The aim was to identify, among 9 crystals that contain beryllium, a crystal whose electronic permittivity is 2.63 to within 0.20, with each candidate calculated in turn by PBE in Quantum ESPRESSO 7.5. The crystal structures used in these calculations had previously been relaxed at the PBEsol level. From earlier calculations, the minimum direct gap is available for all candidates. These values are listed below.

| candidate | structure | minimum direct gap (eV) |
|---|---|---|
| ZnBe3O4 | I-42m | 4.49 |
| BeTe | wurtzite | 2.80 |
| BeTe | zinc blende | 3.61 |
| Be4TeO7 | F-43m | 1.48 |
| BeF2 | P3_121 | 8.67 |
| BeF2 | fluorite | 7.69 |
| BeO | wurtzite | 7.67 |
| BeF2 | rutile | 9.14 |
| BeF2 | P6_222 | 8.28 |

Since earlier results for crystals that contain beryllium show that a larger minimum direct gap mostly goes with a lower electronic permittivity, the candidates are chosen with this in mind.

A first calculation for BeO gives 3.10.

The value lies above the target, and the next candidate, BeF2 (P6_222), has a larger minimum direct gap of 8.28 eV. It yields 1.75.

On a linear estimate from the two most recent results, the target corresponds to a minimum direct gap near 7.88 eV. The closest remaining candidate is BeF2 (fluorite), at 7.69 eV. Its result is 2.54.

The search therefore ends with this crystal, which is the one that was sought.